Among 10 crystals that contain zirconium, the question is which has a volume per atom of 15.2 Å³, within 0.4 Å³. To answer it, candidates are calculated in turn with PBE in VASP 6.6.1.

Before the search begins, the mean atomic mass is already available for every candidate, as shown below.

```
candidate          mean atomic mass (u)
ZrO2 (fluorite)                    41.1
ZrGa (WC type)                     80.5
Zr2Ga (I4/mcm)                     84.1
MgZrO3 (R3c)                       32.7
BaSrZr2O6 (I-42m)                  50.3
ZrHfSi2O8 (Pm)                     37.8
ZrHf4CN4 (R3m)                     87.3
ZrC (P6_3mc)                       51.6
Zr3HfV2 (Fd-3m)                    92.3
ZrHfTi2W8 (P3m1)                  153.0
```

Within crystals that contain zirconium, the volume per atom has mostly been larger where the mean atomic mass is higher, according to earlier results. This rule, limited to crystals that contain zirconium, steers the choice of candidates.

The first candidate is ZrHfSi2O8, with a volume per atom of 11.1 Å³.

The value is too low. A higher mean atomic mass should help, so ZrGa (80.5 u) is next. Its result is 20.1 Å³.

The last two points, on a straight line, reach the target at a mean atomic mass near 57.3 u. The nearest candidate still untried is ZrC (51.6 u), which gives 15.3 Å³.

With this result the search is complete, and this is the crystal that was looked for.